At what biaxial strain in the (10-10) plane does MgZn2O3 (P3m1) arrive at a volume per atom of 11.88 Å³, give or take 0.03 Å³? The search below answers this with PET-OMat-S+D3(BJ) calculations in UPET. Because runs can only be performed at -3, -1.5, 0, +1.5 and +3 %, the question comes down to choosing among these settings.

At 0 %, the opening run comes out at 12.06 Å³.

It is known that stretching a crystal usually gives it more volume. Since the value found so far is too high, the search shifts accordingly to -3 %, where the result is 11.72 Å³.

A linear estimate from the last two runs points to roughly -1.6 %, so the next run uses the nearest available setting, -1.5 %, and yields 11.89 Å³.

With that, the target of 11.88 Å³ is met within the tolerance, and three runs turned out to be enough.